## A step-by-step screen of nitrogen-doped crystals that contain oxygen for a wanted substitution energy

Here we search among 10 nitrogen-doped crystals that contain oxygen for a crystal with a substitution energy of 4.1 eV, give or take 0.1 eV. Each candidate is calculated separately with SevenNet-l3i5+D3(BJ) in SevenNet. The change in volume per atom of each candidate is already known from earlier calculations, and the table below lists it.

```
candidate   crystal structure                                                            defect  change in volume (%)
ScAlCu2O4               P-3m1                                         N-doped, cell of 32 atoms                  0.58
Ca3PbO                  Pm-3m                                         N-doped, cell of 35 atoms                 -0.03
Ta2O5                    C2/m                                         N-doped, cell of 28 atoms                  2.21
ScIn2Cu3O6               C2/m                                         N-doped, cell of 36 atoms                  0.37
MgZnGe2O6                  R3                                         N-doped, cell of 40 atoms                  0.66
K6Si2O7                P2_1/c                                         N-doped, cell of 30 atoms                  1.39
Ba2SrHf3O9               Cmmm                                         N-doped, cell of 30 atoms                  0.68
Lu2TaNbO8                  P2                                         N-doped, cell of 24 atoms                  0.49
MgZnO2                   Pmmn  N-doped, −2% biaxial strain in the (010) plane, cell of 32 atoms                 -0.05
SnSiO4                   Cmmm                                         N-doped, cell of 24 atoms                  0.17
```

Earlier work on nitrogen-doped crystals that contain oxygen shows a trend that helps here, since a larger change in volume per atom tends to come with a higher substitution energy. Following this trend, we can pick the next candidate more sensibly. The first candidate is N-doped K6Si2O7, and the calculation gives a substitution energy of 5.2 eV. This is too high, so we next try a crystal with a smaller change in volume per atom: N-doped SnSiO4, whose change in volume per atom is 0.17 %. It gives 4.6 eV. To bring the value down toward the target, we pick a crystal with a smaller change in volume per atom, namely N-doped MgZnO2 with -0.05 %. It yields 4.1 eV. So this is the crystal we were looking for, with a result close enough to 4.1 eV. The search took three runs.